The task is to find, among 11 sheets that contain hafnium, one whose minimum direct gap is 1.091 eV to within 0.060 eV. Each candidate is calculated in turn with rev-vdW-DF2 in CP2K. For each candidate, the mean nearest-neighbour distance is known from previous calculations. We list these values first.

```json
[
  {"candidate": "ZrHfS4", "form": "2 layers", "mean nearest-neighbour distance (Å)": 2.5387},
  {"candidate": "HfPt3Te4Se4", "form": "single layer", "mean nearest-neighbour distance (Å)": 2.6252},
  {"candidate": "ZrHfO4", "form": "single layer", "mean nearest-neighbour distance (Å)": 2.0944},
  {"candidate": "ZrHf3S8", "form": "single layer", "mean nearest-neighbour distance (Å)": 2.5356},
  {"candidate": "ZrHfSe4", "form": "single layer", "mean nearest-neighbour distance (Å)": 2.6844},
  {"candidate": "Hf3TiSe8", "form": "single layer", "mean nearest-neighbour distance (Å)": 2.6274},
  {"candidate": "HfSnS4", "form": "single layer", "mean nearest-neighbour distance (Å)": 2.5635},
  {"candidate": "HfS2", "form": "2 layers", "mean nearest-neighbour distance (Å)": 2.5418},
  {"candidate": "HfTiN2Cl2", "form": "2 layers", "mean nearest-neighbour distance (Å)": 2.1890},
  {"candidate": "HfSeS", "form": "single layer", "mean nearest-neighbour distance (Å)": 2.5882},
  {"candidate": "HfPtS4", "form": "single layer", "mean nearest-neighbour distance (Å)": 2.4510}
]
```

Earlier results for sheets that contain hafnium suggest a trend: a larger mean nearest-neighbour distance usually comes with a smaller minimum direct gap. The choice of candidates follows this trend.

We begin with HfTiN2Cl2, which gives 1.160 eV.

The result is above the target, so the next candidate should have a larger mean nearest-neighbour distance. We take HfPtS4, whose mean nearest-neighbour distance is 2.4510 Å, and get 1.087 eV.

So this crystal fits the target within the tolerance, and we stop here.